Which of these 13 single layers has a work function of 4.940 eV, within 0.090 eV? To find out, I calculate the work function for one candidate at a time with PBEsol in VASP. The table below lists the mean nearest-neighbour distance for each candidate, taken from earlier calculations.

```
candidate  mean nearest-neighbour distance (Å)
Ag2O                                      2.28
CrFeO4                                    1.88
AgF                                       2.36
MnBrO                                     2.13
NbW3S8                                    2.40
Mo3Se2S4                                  2.42
NbWMoSe6                                  2.53
Ta2AgS4                                   2.50
VCrI6                                     2.69
TiFeCl6                                   2.36
Ta2WMoS8                                  2.41
TaSnTe4                                   2.80
HfPbPBr                                   2.63
```

For single layers, earlier results suggest that the mean nearest-neighbour distance and the work function mostly move in opposite directions: a larger mean nearest-neighbour distance tends to mean a smaller work function. I chose the candidates with this in mind. The first calculation, for AgF, gave 7.381 eV. Since the result is above the target, I moved to a larger mean nearest-neighbour distance and took TaSnTe4 (2.80 Å), which gave 4.927 eV. That matches the target of 4.940 eV within the tolerance, so this is the crystal I was looking for. It took two runs to find it.